## Searching crystals of three elements for a target bulk modulus

We screened 12 crystals of three elements for a bulk modulus of 74 GPa, within 6 GPa, by calculating one candidate at a time with MACE-MPA-0 in MACE 0.3.16.

Prior calculations supplied the volume per atom for the candidates, which is tabulated as follows.

| candidate | volume per atom (Å³) |
|---|---|
| Ga3InBi4 (Cm) | 34.1 |
| LuSc3O6 (R3) | 12.3 |
| ZrRuN (Pmn2_1) | 13.3 |
| ZrTaAl4 (Imma) | 17.0 |
| CoNi2Ru (P3m1) | 11.8 |
| MnMoN2 (P-6m2) | 9.2 |
| Ba2CdO3 (Pnma) | 19.0 |
| Mg2ZnPt3 (R-3m) | 16.9 |
| GdMn2Sb2 (P-3m1) | 24.5 |
| Al3Sb2As (Cmcm) | 21.7 |
| AlGa2As3 (Cc) | 23.6 |
| Mg3GeO4 (Cmmm) | 10.8 |

Previous results on crystals of three elements showed the volume per atom and the bulk modulus mostly moving in opposite directions, those with a larger volume per atom having a lower bulk modulus. This guided the search.

The calculation for ZrTaAl4, the first candidate, yielded 133 GPa. The result exceeded the target, so a candidate with a larger volume per atom was calculated next. For AlGa2As3, with 23.6 Å³, the result was 72 GPa. This value fell within the tolerance, so the crystal was accepted and the search was concluded.